Finding the pressure that gives TiTaO4 (P-4m2) the wanted density

We're searching for the pressure that gives TiTaO4 (P-4m2) a density of 8.473 g/cm³, plus or minus 0.030 g/cm³, by running PBEsol in the unnamed code at several settings. Runs exist for 0, 4, 8, 12 and 16 GPa. Those are the only settings we can pick from.

So first we try 0 GPa. That gives 8.065 g/cm³.
The current value is too low. It is known that pressure raises the density. Following that, the next setting is 8 GPa, with a result of 8.387 g/cm³.
A straight line through the last two results hits the target at roughly 10.1 GPa. The nearest setting to that is 12 GPa, which gives 8.528 g/cm³.
Here we run out of settings. The target, 8.473 g/cm³, falls between the results for 8 GPa and 12 GPa, which sit next to each other in the list, yet both miss the tolerance. The nearest is 12 GPa with 8.528 g/cm³, and a linear estimate between them puts the target at roughly 10.4 GPa.